The search covers 9 crystals of space group I-4m2 that contain silicon, looking for an elastic constant C12 of 147.0 GPa within 5.0 GPa, and each candidate is calculated individually with PET-OMat-S in UPET 0.3.1.

Here are the values of formation energy for the candidates, all from earlier calculations:

```
candidate  formation energy (eV/atom)
NbNiRuSi2                      -0.475
CaCoNiSi2                      -0.615
SiGe9                           0.007
HfFePdSi2                      -0.609
Si6GeC7                        -0.171
HfSi2C3                        -0.084
TiFePdSi2                      -0.462
TiSi4C5                        -0.174
YCoIrSi2                       -0.961
```

In earlier results for crystals of space group I-4m2 that contain silicon, those with a higher formation energy have mostly had a lower elastic constant C12, and this guides the choice here. The search begins with NbNiRuSi2, for which the elastic constant C12 is 161.5 GPa. The result is too high, so a crystal whose formation energy is higher comes next. That is TiFePdSi2 (-0.462 eV/atom), which gives 145.7 GPa. That matches the target of 147.0 GPa, and the search ends after two runs.